Matching a set band gap: survey of crystals of space group Imm2

The task is to find which of 14 crystals of space group Imm2 has a band gap of 2.58 eV, to within 0.10 eV. The band gap is calculated for one candidate at a time with GLLB-SC in GPAW. The crystal structures were relaxed beforehand with PBE. The candidates and their known mean atomic masses are listed below.

| candidate | mean atomic mass (u) |
|---|---|
| AlGaInP3 | 51 |
| Mg4Te2SeS | 58 |
| BeCd2SeS2 | 63 |
| B3SbAs2 | 51 |
| Zr2HfGeO8 | 47 |
| Ge2N2O | 38 |
| Zn2CdSeS2 | 64 |
| Zn2CdSe3 | 80 |
| Zn4HgTe5 | 110 |
| Hf3Si3N8 | 52 |
| MgZn2O3 | 34 |
| Si5Ge | 36 |
| ZnCdHgTe3 | 127 |
| Si3Ge3N8 | 30 |

Earlier results for crystals of space group Imm2 show that those with a higher mean atomic mass mostly have a smaller band gap. This guides the choice of candidates.

The first candidate is Si3Ge3N8, with a band gap of 3.81 eV.

Being too high, this points towards a higher mean atomic mass. The candidate Mg4Te2SeS, with a mean atomic mass of 58 u, gives 2.61 eV.

This is the crystal sought, and the search ends after two runs.